Sifting through crystals that contain oxygen in pursuit of a given band gap

Calculations with LDA in VASP, made one candidate at a time, are used to find which of 15 crystals that contain oxygen reaches a band gap of 3.628 eV, within 0.200 eV. The table that follows sets out the formation energy for each candidate, taken from earlier calculations.

| candidate | structure | formation energy (eV/atom) |
|---|---|---|
| K2TaNbO6 | P4/mmm | -3.005 |
| SrSiCO | P3m1 | -0.074 |
| SiSnPbO6 | P2 | -1.733 |
| Lu2AlGaO6 | C2/m | -3.402 |
| SrCaPb2O6 | Imm2 | -2.093 |
| BaSrHf2O6 | Amm2 | -3.802 |
| MgHfO3 | P4mm | -3.244 |
| Ba2TaBiO6 | C2/m | -2.939 |
| Th2BiIO2 | P4mm | -2.654 |
| Cs4WSeO6 | P3 | -1.870 |
| V4BeCdO8 | F-43m | -2.506 |
| SrVSeO2 | P4/mmm | -2.130 |
| SiGeO4 | P-6m2 | -2.453 |
| Hf2SnPbO6 | Amm2 | -2.904 |
| LaYO3 | R-3c | -3.814 |

Previous results for crystals that contain oxygen suggest a useful rule: where the formation energy is higher, the band gap is mostly smaller. The search makes use of this.

First up is SrCaPb2O6: its band gap comes out at 0.621 eV. The result falls short, pointing to a crystal with a lower formation energy. We take LaYO3, at -3.814 eV/atom, and obtain 4.291 eV. A straight line through the last two points suggests a formation energy near -3.503 eV/atom. Of those left, Lu2AlGaO6 (-3.402 eV/atom) comes closest, and yields 3.809 eV. With that result, the search has found its crystal, after three runs.